The aim is to identify, among 8 sheets that contain phosphorus, a crystal with an electron affinity of 3.705 eV within 0.060 eV, calculating the electron affinity of one candidate after another with LDA in GPAW 26.7.0. All structures were first relaxed with PBE+D3(BJ), and the properties were then calculated on those geometries.

The following table gives, for each candidate, the band gap obtained in earlier calculations.

```
candidate,form,band gap (eV)
NbInP2Br2,single layer,0.361
GeP,3 layers,0.463
AsPS3,4 layers,1.598
SnP2S6,single layer,1.199
P2Se3,3 layers,1.501
AgBiP2Se6,2 layers,1.224
P2S3,single layer,2.088
PtPBr,3 layers,0.446
```

Within sheets that contain phosphorus, previous results suggest that a larger band gap usually comes with a smaller electron affinity, so the band gap serves as a guide.

The calculation for AsPS3, the first candidate, yields an electron affinity of 3.928 eV. That is too high, so a crystal with a larger band gap is chosen next: P2S3, whose band gap is 2.088 eV. It gives 3.726 eV. With this the result falls inside the tolerance, which identifies the crystal that was looked for.